At which share of Ru replaced by Ir does the density of states near the Fermi level of Ru (hcp) reach 1.186 states/eV per atom, within 0.020 states/eV per atom? Calculations with PBEsol in the unnamed plane-wave code can answer this. Runs were possible at a fixed set of settings only. These were 0, 25, 50, 75 and 100 %.

The first run is at 0 %. It gives 0.799 states/eV per atom.
With 50 %, the value is 0.938 states/eV per atom. This setting comes next because the first run, at one end of the range, gave a value that was too low. Only one side was left to try.
We keep going the same way, to 75 %. That gives 1.073 states/eV per atom.
Draw a straight line through the last two points. It reaches the target near 96 %. At 100 %, the nearest option, the result is 1.181 states/eV per atom.
The value is within the tolerance. No further runs are needed.